Screening of crystals that contain gallium for a target value of Young's modulus

This search concerns 15 crystals that contain gallium, of which one with a Young's modulus within 6 GPa of 335 GPa is to be found. Each candidate is evaluated separately in UPET with PET-MAD-S 1.6.

The following values of mean nearest-neighbour distance were taken from earlier calculations on the candidates.

```
candidate	mean nearest-neighbour distance (Å)
GaSi11 (Cm)	2.4693
AlGa3Sb2P2 (Amm2)	2.4693
GaBN2 (P3m1)	1.6543
Ga4SbAs2P (R3m)	2.4437
Al2Ga3InP3N3 (P31m)	2.0743
Al3GaSb3P (Cm)	2.5278
Ga2InAsN2 (Cm)	2.0730
Al3Ga3Sb2As2P2 (Pm)	2.4383
Al2Ga5InP8 (Cm)	2.3709
Ga3In2AuSb6 (P3m1)	2.6842
Al5Ga3P4N4 (P1)	2.0354
YAl4Ga3N8 (Pm)	1.9199
AlGa5Sb6 (C222)	2.6602
YAl4GaN6 (Cm)	1.9141
Al3Ga3AsP5 (P3m1)	2.3771
```

Earlier results for crystals that contain gallium show that those with a larger mean nearest-neighbour distance mostly have a lower Young's modulus. This is used to guide the choice of candidates. Starting with Al3Ga3Sb2As2P2, a value of 94 GPa was obtained. Being below the target, the result points to a smaller mean nearest-neighbour distance. For YAl4GaN6 (mean nearest-neighbour distance 1.9141 Å), the calculation gave 223 GPa. As the last result is too low, GaBN2, with a smaller mean nearest-neighbour distance (1.6543 Å), was calculated next and gave 335 GPa. This crystal reproduces 335 GPa within the tolerance and is therefore the one that was looked for.